## Which of the crystals of four elements has the wanted mean nearest-neighbour distance

The task is to find, among 11 crystals of four elements, one with a mean nearest-neighbour distance of 2.465 Å, within 0.030 Å. Candidates are calculated one by one with PBEsol in GPAW 26.7.0. Each candidate's mean atomic mass is already available. The table shows it:

```
candidate,mean atomic mass (u)
Y2InPdGe4 (P4/mmm),86
Zn2SiGeAs4 (Ama2),66
BaHfAs2O8 (P-3m1),49
Sr3Sc2ZrO9 (P-3m1),39
ZnBeHgS3 (P3m1),62
HfTiN2F2 (P-4m2),49
ZrHfSn2O6 (R3m),60
Sr2ZrSnO6 (Fm-3m),48
ZrTiTaN3 (P3m1),60
ZrTiTa2Si4 (Pmm2),77
Pb3TeSeS (P3m1),143
```

We rely on a trend seen in crystals of four elements. There, the mean nearest-neighbour distance is mostly larger when the mean atomic mass is higher. The trend applies only to crystals of four elements.

The first candidate is ZrTiTaN3. Its mean nearest-neighbour distance comes out at 2.171 Å. Too low. Next comes Y2InPdGe4, whose mean atomic mass is higher at 86 u. Its result is 2.935 Å. By a linear estimate, the target corresponds to a mean atomic mass of about 70 u. Among those left, Zn2SiGeAs4 (66 u) is closest. The calculation gives 2.380 Å. Since the result is too low, the next choice is ZrTiTa2Si4, with a higher mean atomic mass of 77 u. The calculation gives 2.595 Å. The search ends without a match. The results so far and the search rule place the wanted mean atomic mass between 66 u and 77 u. None of the untried candidates falls in that range. The closest result was 2.380 Å, for Zn2SiGeAs4.